We look for the share of Ga replaced by Al that brings the lattice parameter c of Ga4GeSb2Te (I-42m) to 12.1598 Å within 0.0009 Å, using HSE06 in the unnamed code. The set of possible settings consists of 0, 25, 50, 75 and 100 % and nothing in between.

At 0 %, the first calculation yields 12.1332 Å. Since the first run sits at the end of the range and falls short, the next step goes the only way left. We try 50 % and obtain 12.1544 Å. We continue in the same direction to 75 % and get 12.1578 Å. A linear estimate puts the target at about 90 %. The closest available setting is 100 %, which yields 12.1601 Å. The result meets the target 12.1598 Å within the tolerance, and we stop here after four runs.